## A survey of crystals that contain selenium for a chosen transverse speed of sound

Calculations with PET-OMAD-S in UPET are used to identify which of 10 crystals that contain selenium reaches a transverse speed of sound of 2.9 km/s, within 0.1 km/s, by taking the candidates one at a time.

The following table gives the known mean atomic mass of each candidate.

| candidate | structure | mean atomic mass (u) |
|---|---|---|
| ZrSiSe | P4/nmm | 66.09 |
| In3AgSbAsSe2 | Pm | 100.87 |
| ZnAl2Se4 | spinel | 62.18 |
| CdPb2SeS2 | P-3m1 | 111.65 |
| Zn4Te3Se | Amm2 | 90.41 |
| ZrSnSe4 | I-4 | 87.64 |
| Hg4SeS3 | P-43m | 122.19 |
| GeSe | rock salt | 75.80 |
| Ge2SnSe2S | P3m1 | 75.66 |
| Be5CdSe6 | P3m1 | 52.61 |

Among crystals that contain selenium, a higher mean atomic mass has mostly gone together with a lower transverse speed of sound in earlier results, and the search uses this to decide which candidate to try.

The search begins with ZnAl2Se4, which yields 2.7 km/s. Because the last value is too low, the next candidate should have a lower mean atomic mass. Be5CdSe6, at 52.61 u, is chosen and yields 2.9 km/s. Because this result meets the target of 2.9 km/s within the tolerance, this crystal is the one the search was after.